## Finding the strain along [001] under uniaxial stress at which WBi2O6 (Aea2) reaches a target band gap

At which strain along [001] under uniaxial stress does the band gap of WBi2O6 (Aea2) come to 2.065 eV, within 0.010 eV? This is determined with PBEsol in VASP 6.6.1. Runs exist for -1.6, -0.8, 0, +0.8 and +1.6 % and for no other setting.

At +0.8 %, the first run yields 2.004 eV.
Too low, but with one run the direction is unknown. A second run at −0.8 % gives 1.887 eV.
A straight line through the last two runs reaches the target at about +1.63 %. The nearest available setting, +1.6 %, gives 2.066 eV.
The target of 2.065 eV is thus met within tolerance, after three runs.